**Pressure required for a target volume per atom in LaLuO3 (R-3c)**

The pressure at which the volume per atom of LaLuO3 (R-3c) reaches 13.63 Å³, within 0.06 Å³, is sought by calculations with PBEsol in VASP. Runs are possible only at the following settings: 0, 4, 8, 12 and 16 GPa.

A value of 14.52 Å³ results from the initial run at 0 GPa. Because pressure lowers the volume per atom, and the value so far is too high, the search was moved to 4 GPa. A value of 14.14 Å³ was found. From a straight line through the two most recent results, the target is expected near 9.4 GPa. At 8 GPa, the closest available setting, 13.79 Å³ is obtained. The change was in the right direction but too small. A further step to 16 GPa is made and gives 13.22 Å³. A linear estimate from the last two runs places the target at about 10.2 GPa. The run is made at 12 GPa, the nearest available setting, and gives 13.49 Å³. 13.63 Å³ is bracketed by the results for 8 GPa and 12 GPa, two neighbouring settings, but neither result is within the tolerance, so no setting is found. The nearest result, 13.49 Å³, was obtained for 12 GPa. Interpolation along a straight line between the two gives about 10.1 GPa.

All runs are reported below in the sequence in which they were performed.

| pressure (GPa) | volume per atom (Å³) |
|---|---|
| 0 | 14.52 |
| 4 | 14.14 |
| 8 | 13.79 |
| 16 | 13.22 |
| 12 | 13.49 |